# Screening crystals of space group R-3m for a target minimum direct gap

Sequential PBEsol calculations in SIESTA are used to identify, among 10 crystals of space group R-3m, a crystal with a minimum direct gap of 2.565 eV within 0.100 eV.

Earlier calculations give the formation energy of each candidate:

| candidate | formation energy (eV/atom) |
|---|---|
| LiLuO2 | -3.0379 |
| YGaN2 | -1.1535 |
| YInN2 | -1.1087 |
| Zr3Sn3N8 | -0.8613 |
| KLiI2O8 | -0.4706 |
| NaYO2 | -2.9723 |
| Mg3ZnGe2O8 | -2.2884 |
| YAlN2 | -1.6152 |
| Zr4HfO10 | -3.6889 |
| Na2HCl | -1.0945 |

Among crystals of space group R-3m, previous calculations indicate that those with a higher formation energy mostly have a smaller minimum direct gap, which is used to select the next candidate.

1. Initial candidate: Zr3Sn3N8, with 1.729 eV.
2. The last value lies below the target. Moving to a lower formation energy, YAlN2 (-1.6152 eV/atom) is calculated, and 2.029 eV is obtained.
3. A straight line through the last two results places the target at a formation energy of about -2.9622 eV/atom. The closest remaining candidate is NaYO2 (-2.9723 eV/atom), which gives 4.362 eV.
4. Assuming a straight line through the last two results, the target lies at a formation energy of about -1.9270 eV/atom. Mg3ZnGe2O8 (-2.2884 eV/atom) is closest and yields 2.173 eV.

We find no crystal that meets the criterion. The expected formation energy lies between -2.9723 eV/atom and -2.2884 eV/atom, as inferred from the computed values and the rule used to select candidates. None of the candidates not yet computed has a formation energy in that range. The closest computed value, 2.173 eV, belongs to Mg3ZnGe2O8.